**The mean nearest-neighbour distance of SiGe (zinc blende) as a function of biaxial strain in the (001) plane**

At what biaxial strain in the (001) plane does the mean nearest-neighbour distance of SiGe (zinc blende) reach 2.3918 Å within 0.0020 Å? Runs with Tersoff in LAMMPS settle this. Calculations are available only at -1.6, -0.8, 0, +0.8 and +1.6 %, so the answer must be chosen from these settings.

The search begins at -1.6 % with a value of 2.3848 Å. The value so far is too low. Since stretching a crystal usually moves its atoms apart, the next run uses -0.8 %, which gives 2.3921 Å. With this result inside the tolerance, the search stops. An interpolation between runs gives about -0.833 % as the setting for exactly 2.3918 Å.